Search over biaxial strain in its plane for a set effective hole mass in Sn4TeSe3 (single layer)

Target: an effective hole mass of 0.240 mₑ for Sn4TeSe3 (single layer), within 0.005 mₑ. The setting varied is biaxial strain in its plane, and each run uses LDA in PySCF. All structures were relaxed with HSE06 before these calculations. Calculations are restricted to 0, +0.75, +1.5 and +2.25 %, with no values in between.

Starting at +2.25 % gives 0.277 mₑ.

Too high at the first, end-of-range setting. That leaves settings on one side only. The next, +0.75 %, gives 0.203 mₑ.

A straight line through the last two runs reaches the target at about +1.50 %. The nearest available setting is +1.5 %, which gives 0.237 mₑ.

The result is close enough to the target, and no further runs are needed.